### Which pressure gives the wanted volume per atom for CdF2 (fluorite)

The task is to find the pressure at which the volume per atom of CdF2 (fluorite) reaches 14.01 Å³, within 0.06 Å³. Calculations with PBE in the unnamed code answer it. Only -2, -1, 0, 0.9, 2.1, 4.5, 9, 15 and 30 GPa can be used. Other settings are not available for runs.

First run: at 0 GPa, the value is 13.73 Å³. So far the result is too low. Since pressure lowers the volume per atom, the search moves to -1 GPa. That run gives 13.88 Å³. The last two runs define a straight line. It meets the target near -1.87 GPa. The run is made at -2 GPa, the nearest setting, and gives 14.04 Å³. The target is met. The search ends here, after three runs.